Question: at what share of S replaced by Se is the lattice parameter a of AgCSN (Pnnm) equal to 7.286 Å, within 0.004 Å? Method: HSE06 calculations with the unnamed code. The choice is limited to 0, 6.25, 12.5 and 25 %, the only settings at which runs can be made.

The first run, at 0 %, gives 7.202 Å.

The first result, taken at an end of the range, was too low. That leaves settings on one side only, so we go on with 6.25 %, which yields 7.223 Å.

A straight line through the last two runs reaches the target at about 25.0 %. The nearest available setting is 25 %, which gives 7.288 Å.

That is close enough to the target of 7.286 Å, and we are done after three runs.